**A search over pressure for a given lattice parameter c in LaInN2 (P4/mmm)**

We want to find the pressure at which LaInN2 (P4/mmm) has a lattice parameter c of 4.925 Å, within 0.005 Å. The runs are done with r2SCAN, using VASP. It is worth stating the constraint explicitly: the only settings available for runs are 0, 3, 6 and 12 GPa.

A first run at 0 GPa yields 4.977 Å. The value so far is too high. Since pressure usually shortens the lattice parameters, the next setting should lie on the side this indicates, and so we take 3 GPa, which gives 4.952 Å. The straight line through the two most recent results crosses the target close to 6.2 GPa. So we run at 6 GPa, the nearest setting, and get 4.926 Å. The result is close enough to the target of 4.925 Å, and no further runs are needed.